Which of 15 crystals of four elements has a volume per atom of 10.43 Å³, within 0.20 Å³? Candidates are calculated one after another with SevenNet-0 in SevenNet 0.13.0.

Each candidate is listed below together with its known mean atomic mass.

```
candidate   structure  mean atomic mass (u)
In2CuAgPd4         Pm                   103
Sr2NiTeO6      P4/mbm                    46
Sr2HfTiO6        P4/m                    50
LiMgPO4          Pnma                    18
SiGe2SnO8        Cmmm                    35
ZrVCoSi2        I-4m2                    51
Mg2ZnCdO4        P3m1                    36
Na2CrCoO4       P-3m1                    28
Hf2MoCN2        P-3m1                    82
SrNbAl2O6       I-42m                    33
CaMg2CdS4          Cm                    41
Ba2Sn3PbO9     P4/mmm                    65
CaCuSO           Pmmm                    38
Ti4CrFe2Ni        R3m                    52
Mg2SiGeN4          Pc                    26
```

The choice is guided by a trend seen in earlier results for crystals of four elements: the mean atomic mass and the volume per atom mostly rise together.

The first candidate is Mg2ZnCdO4, with a volume per atom of 13.41 Å³.

This is too high, so a crystal with a lower mean atomic mass is taken next: LiMgPO4, with 18 u. It gives 10.39 Å³.

With two runs made in total, this crystal is identified as the one sought.